Solution: choosing the biaxial strain in the (100) plane that gives AlInCu2O4 (Imm2) its wanted minimum direct gap

Using LDA+U in SIESTA 5.4.2, runs at several settings of biaxial strain in the (100) plane are made until the minimum direct gap of AlInCu2O4 (Imm2) lies within 0.007 eV of 1.227 eV. All structures come from an earlier relaxation with PBE, a different method. At settings other than -1, -0.5, 0, +0.5 and +1 %, no runs are possible.

To begin, 0 % is tried, giving 1.193 eV.
One run cannot tell which way raises the value, so the next is at -0.5 %. It gives 1.228 eV.
Here the result meets the target of 1.227 eV within the tolerance, and the search is finished.